## Finding the share of Cl replaced by I that gives Cs2SnPbCl6 (P4/mmm) the wanted mean nearest-neighbour distance

Using PBE in SIESTA, we looked for the share of Cl replaced by I at which the mean nearest-neighbour distance of Cs2SnPbCl6 (P4/mmm) comes to 3.1783 Å, allowing a deviation of 0.0200 Å. The available runs are restricted to 0, 16.7, 50, 83.3 and 100 %, and intermediate settings were not computed.

A first calculation at 0 % yields 3.0652 Å.

With the first run at an extreme setting giving too low a value, there was only one way to go, and 50 % was run next, giving 3.1714 Å. This is within the tolerance, which ends the search after two runs.